## Finding a crystal with a set formation energy among crystals of three elements

Among 14 crystals of three elements, I am looking for one with a formation energy of -1.78 eV/atom, within 0.08 eV/atom. I calculate the formation energy one candidate at a time with MACE-MPA-0 in MACE. The table below gives the mean nearest-neighbour distance of each candidate, as known from earlier calculations.

\begin{tabular}{lrr}
\hline
candidate & structure & mean nearest-neighbour distance (Å) \\
\hline
HfSiO4 & I4\_1/amd & 1.7211 \\
SrZn2Sb2 & P-3m1 & 2.8560 \\
Tl3ICl2 & P-6m2 & 3.3422 \\
CaPd2As2 & I4/mmm & 2.6770 \\
Cr3Fe3Sn2 & P-6m2 & 2.4235 \\
Sc4VN5 & R-3m & 2.1873 \\
CeNO4 & Cmcm & 1.5646 \\
CsPbI3 & Cmcm & 3.4060 \\
LaZnRu2 & P6\_3/mmc & 2.7598 \\
Co3PtTe4 & P2/m & 2.6394 \\
HfMn4Al8 & I4/mmm & 2.5698 \\
ZnSiO3 & R-3c & 1.7081 \\
HfCo6Si6 & P6/mmm & 2.3635 \\
Nb2Cd2O7 & Fd-3m & 2.0779 \\
\hline
\end{tabular}

To choose the next candidate, I relied on earlier results for crystals of three elements: in these, a larger mean nearest-neighbour distance mostly comes with a higher formation energy.

The first calculation, for HfCo6Si6, gives -0.56 eV/atom. Above target, so the next candidate is ZnSiO3, with a smaller mean nearest-neighbour distance of 1.7081 Å. It gives -2.05 eV/atom. Drawing a straight line through the two latest results suggests a mean nearest-neighbour distance of roughly 1.8269 Å. The closest remaining crystal is HfSiO4, at 1.7211 Å, which yields -3.37 eV/atom. Against the rule of thumb, HfSiO4 took the result further from the target. The mean nearest-neighbour distance is clearly not the only factor, and the search goes on. Since the result is too low, I moved to Sc4VN5, whose mean nearest-neighbour distance is larger at 2.1873 Å. The result is -1.77 eV/atom. With this result, I have found the crystal I was looking for, after four runs.